This search targets an ionisation energy of 8.6 eV, within 0.2 eV, among 13 films that contain germanium. Each candidate is calculated separately with PBE+D3 in VASP. All structures had been relaxed with PBEsol prior to these calculations. Previous calculations provide the following values of band gap for the candidates:

| candidate | crystal structure | film | band gap (eV) |
|---|---|---|---|
| Ge3N4(0001) | P6_3/m | 7.7 Å | 0.79 |
| Si2GeC(100) | Pmn2_1 | 9.9 Å | 0.37 |
| SiGe7(110) | C2/m | 13.0 Å, H-capped | 0.55 |
| SiGeO4(110) | I4_1md | 8.6 Å | 2.96 |
| MgGeN2(100) | Pna2_1 | 5.5 Å | 1.55 |
| SnGeSiC(11-20) | R3m | 7.5 Å | 0.15 |
| GeO2(100) | rutile | 6.6 Å | 2.40 |
| Ge2SiN4(010) | P2_1/m | 7.6 Å | 0.97 |
| SiGe2Sn(110) | I-42d | 10.3 Å, H-capped | 0.91 |
| GeSnO4(100) | Cmmm | 12.9 Å | 0.81 |
| GeSn(11-20) | P3m1 | 8.6 Å, H-capped | 0.55 |
| ZnGeN2(11-20) | R3m | 9.5 Å | 0.30 |
| Si2GeN4(010) | P2_1/m | 4.4 Å | 0.67 |

Prior data on films that contain germanium link a larger band gap with a higher ionisation energy in most cases. This relation directs the search.

For SnGeSiC(11-20), the first candidate, the ionisation energy comes out as 4.5 eV. Too low: the next candidate needs a larger band gap. GeO2(100), at 2.40 eV, yields 8.5 eV. The search concludes with this crystal, which matches the target.